The aim was to find which of 11 crystals of three elements has an elastic constant C11 of 238 GPa to within 9 GPa. Candidates were calculated one after another with MACE 0.3.16 at the MACE-MPA-0 level. Below, the mean nearest-neighbour distance known from earlier calculations is tabulated for each of the candidates.

```
candidate	structure	mean nearest-neighbour distance (Å)
Sc2Se2S	P-6m2	2.6326
InAgBi2	P-6m2	3.0017
SnPb6Se7	I4/mmm	3.0820
NiCuSn	I4mm	2.6110
In2Au2Sn	P-3m1	2.8608
NbCo6Ge6	P6/mmm	2.4382
In4AsP3	R-3m	2.7612
CoRe6Mo	P-6m2	2.7048
Mn4Zn3Au	P4/mmm	2.6528
Al5CuRu4	P-6m2	2.5423
Ti5Al6Rh	P4/mmm	2.7765
```

Among crystals of three elements, a larger mean nearest-neighbour distance has been found in earlier results to go mostly with a lower elastic constant C11, and the selection was guided accordingly.

The search was started with Sc2Se2S, giving 96 GPa.

This result is too low, so a crystal with a smaller mean nearest-neighbour distance was chosen next: NbCo6Ge6, whose mean nearest-neighbour distance is 2.4382 Å. It gave 282 GPa.

Fitting a straight line to the last two results pointed to a mean nearest-neighbour distance of about 2.4842 Å. Next was Al5CuRu4, with 2.5423 Å, the nearest available. Result: 238 GPa.

Since this result lies within the tolerance, the search was concluded with this crystal.